We seek a crystal with a band gap of 1.63 eV, within 0.20 eV, among 11 crystals of space group P-4m2. Each candidate is calculated in turn with mBJ, using VASP 6.6.1. The atomic positions and cell shapes had been optimised with PBE in advance. The table below lists the candidates together with their mean atomic mass, which is already known.

```
candidate  mean atomic mass (u)
KLiTiN2                    24.4
CdCoTe2                   106.6
V2Co2SiSn                  61.1
HfSiO4                     45.1
ZrHfO4                     55.6
GaInSb2                   107.0
Cd2TeS                     96.1
Hg2TeSe                   151.9
AlGaBi2                   128.7
Mg2TeS                     52.1
HfTiS4                     59.1
```

Among crystals of space group P-4m2, a higher mean atomic mass mostly goes with a smaller value of the band gap, according to earlier results. The search uses this relation.

1. First, AlGaBi2 is examined. Its band gap is 0.00 eV.
2. The result is below the target. Moving to a lower mean atomic mass leads to Cd2TeS, whose mean atomic mass is 96.1 u. The calculation gives 1.65 eV.

This crystal is therefore the one sought, and the search ends.